InGaZnO4 (R3m): the pressure that gives a mean nearest-neighbour distance of 1.9478 Å within 0.0020 Å is sought. Each run uses LDA in VASP. Only 0, 2.5, 5 and 10 GPa are open for calculation.

At 10 GPa the result is 1.9329 Å. As pressure usually brings the atoms closer together, a value that is too low calls for a step toward 2.5 GPa. That run gives 1.9561 Å.

Drawing a line through the last two results gives about 5.2 GPa. At 5 GPa the result is 1.9479 Å. This result is close enough to 1.9478 Å, and the search ends.